Screening films with (10-10) faces that contain nickel for a set maximum atomic spin moment

Which of 8 films with (10-10) faces that contain nickel has a maximum atomic spin moment of 2.91 μB, within 0.10 μB? We calculate the maximum atomic spin moment of one candidate at a time with PBEsol in Quantum ESPRESSO 7.5.

From earlier calculations, the density of states near the Fermi level of each candidate is known. The values are as follows.

```
candidate	crystal structure	film	DOS within 0.2 eV of the Fermi level (states/eV per atom)
Ni(10-10)	hcp	10.6 Å	1.871
FeNi(10-10)	R-3m	5.7 Å	1.113
MnNiTe2(10-10)	P-3m1	6.9 Å	0.618
CoNi(10-10)	R-3m	4.2 Å	1.385
NiPd(10-10)	R-3m	4.6 Å	1.675
Al6Co2NiRu3(10-10)	P-3m1	10.7 Å	0.591
NiPt(10-10)	R-3m	3.9 Å	1.797
Mn5Ni2Pd3Ge5(10-10)	–	10 Å, Ni at the surface	0.523
```

For films with (10-10) faces that contain nickel, earlier results link the two properties in opposite directions: where the density of states near the Fermi level is higher, the maximum atomic spin moment is mostly smaller. That pattern steers the search.

For NiPd(10-10), the first candidate, the calculation returns 0.96 μB.

Too low. We turn to MnNiTe2(10-10), whose density of states near the Fermi level is lower at 0.618 states/eV per atom, and obtain 3.50 μB.

Too high. We turn to FeNi(10-10), whose density of states near the Fermi level is higher at 1.113 states/eV per atom, and obtain 2.86 μB.

This is the crystal the search is after, found after three runs.